Crystals of three elements: search for a crystal with the required density

This record covers a search among 10 crystals of three elements for a density of 9.094 g/cm³ within 0.200 g/cm³. The density of each candidate was calculated individually, using LDA in the unnamed code. The mean atomic mass was known for each candidate in advance:

<table>
<tr><th>candidate</th><th>structure</th><th>mean atomic mass (u)</th></tr>
<tr><td>PbTiO3</td><td>cubic perovskite</td><td>60.6</td></tr>
<tr><td>CdCN2</td><td>R-3m</td><td>38.1</td></tr>
<tr><td>CuRhF8</td><td>Imm2</td><td>31.8</td></tr>
<tr><td>Ti3Co7Mo3</td><td>R3m</td><td>64.9</td></tr>
<tr><td>ScTaO4</td><td>Pc</td><td>48.3</td></tr>
<tr><td>Mg4Ag3Au</td><td>Im-3m</td><td>77.2</td></tr>
<tr><td>MgTiO3</td><td>R-3</td><td>24.0</td></tr>
<tr><td>ZrPCl</td><td>P3m1</td><td>52.5</td></tr>
<tr><td>GaAgO2</td><td>P6_3/mmc</td><td>52.4</td></tr>
<tr><td>Cu2SnS3</td><td>Cc</td><td>57.0</td></tr>
</table>

For crystals of three elements, earlier results indicated that the density was mostly higher where the mean atomic mass was higher. The search made use of this.

Run one was done for MgTiO3 and gave 4.042 g/cm³. To bring the value up, a higher mean atomic mass was needed. Ti3Co7Mo3, at 64.9 u, was calculated and returned 8.981 g/cm³. The requirement was met, and no further crystals were examined.